# A worked example: setting the Fermi velocity of ZnPd (P4/mmm) through the strain along [001] under uniaxial stress

We wish to determine the strain along [001] under uniaxial stress that brings the Fermi velocity of ZnPd (P4/mmm) to 11.537 ×10⁵ m/s, to within 0.010 ×10⁵ m/s. The calculations are made in SIESTA with PBE. In the present case, a calculation can be run at -1.6, -0.8, 0, +0.8 and +1.6 % only.

At 0 %, the calculated value is 11.618 ×10⁵ m/s. Because the value is too high and one run gives no sense of direction, we make a second run, at -1.6 %. This gives 11.429 ×10⁵ m/s.

The last two runs define a straight line, which crosses the target at approximately -0.69 %. At the nearest available setting, -0.8 %, we obtain 11.535 ×10⁵ m/s. Since this value is close enough to the target of 11.537 ×10⁵ m/s, the search is complete. It took three runs.